Pressure required for a target lattice parameter b in Rb12IBr10Cl (C2/m)

Calculations with CHGNet 0.3.0+D3(BJ) in the chgnet package are used to find the pressure at which Rb12IBr10Cl (C2/m) has a lattice parameter b of 8.0578 Å, within 0.0200 Å. Runs are possible only at the following settings: 0, 1.5, 3 and 4.5 GPa.

A first run is made at 0 GPa and gives 8.2880 Å. The value obtained so far is too high. Since pressure usually shortens the lattice parameters, 3 GPa was run next, and 7.9230 Å was obtained. The last two runs, joined by a straight line, point to about 1.9 GPa. The nearest setting that can be used is 1.5 GPa, where 8.0713 Å is found. The target of 8.0578 Å is thereby met within the tolerance. No further runs are needed.